Calculations with HSE06 in the unnamed plane-wave code are used to search 10 crystals of four elements for one with a Debye temperature of 690 K, within 10 K. Only one candidate is calculated at a time. The table below lists the volume per atom of the candidates, taken from earlier calculations.

| candidate | structure | volume per atom (Å³) |
|---|---|---|
| Ag2AsPN4 | I-4 | 11.841 |
| Ca2AuBrO2 | R-3m | 19.997 |
| SrTaNiAs2 | I-4m2 | 20.681 |
| TaNbGa2O8 | P2 | 10.573 |
| YAlCO | P6_3mc | 13.288 |
| CaYFe2O5 | P4/mmm | 12.147 |
| Al3CuP2Te2 | P-4m2 | 23.801 |
| NiCuPdSb | Pmmm | 14.446 |
| Al4CoNi2Cu | Pmmm | 11.928 |
| Sr4MnCuO6 | C2/m | 15.034 |

Earlier results for crystals of four elements show that those with a larger volume per atom mostly have a lower Debye temperature. This is used to guide the choice of the next candidate.

A first calculation is made for Al3CuP2Te2, giving 340 K. Since the result falls short of the target, the next candidate should have a smaller volume per atom. YAlCO is chosen (13.288 Å³), and 688 K is obtained. This crystal meets the target within the tolerance, and no further candidates are examined after two runs.